Looking for an ionisation energy of 6.831 eV within 0.100 eV among 17 films that contain aluminium, calculating one candidate at a time with r2SCAN in VASP 6.6.1. Each candidate's band gap is known from previous calculations and listed below.

```
candidate        crystal structure    film  band gap (eV)
Ga3AlN4(010)                    Cm   4.7 Å            1.8
NbAlO4(010)               P2_12_12   9.9 Å            2.8
AlGaO3(010)                     Cc   8.4 Å            3.7
GaAlN2(11-20)                 P3m1   6.3 Å            2.7
AlGa2SbAs2(100)              I-4m2   8.2 Å            1.0
CaLaAlO4(100)                 I4mm   5.6 Å            2.5
GaAlP2(11-20)                 P3m1   3.8 Å            2.4
AlIn2Sb2As(010)               Imm2  13.2 Å            0.8
Al4SbAs3(010)                   Cm   8.2 Å            1.4
K2NaAlF6(110)                Fm-3m   8.6 Å            6.3
TaAlO4(100)                   C2/m  11.6 Å            4.4
Al2InSbAs2(100)               Imm2  10.5 Å            0.9
Al4AsP3(010)                    Cm   3.9 Å            2.6
Al2O3(100)                    C2/m  17.4 Å            5.2
AlBN2(11-20)                  P3m1   4.3 Å            2.4
ScAlO3(11-20)                  R-3  10.0 Å            4.0
Al4GaP5(100)                  Imm2   3.9 Å            2.6
```

In earlier results for films that contain aluminium, those with a larger band gap mostly showed a higher ionisation energy. So we lean on the band gap when choosing. We started with AlGaO3(010). Its ionisation energy comes out at 7.401 eV. Since the value exceeds the target, the next candidate is NbAlO4(010), whose band gap is smaller at 2.8 eV. Its result is 6.823 eV. That settles it: this is the crystal we were looking for.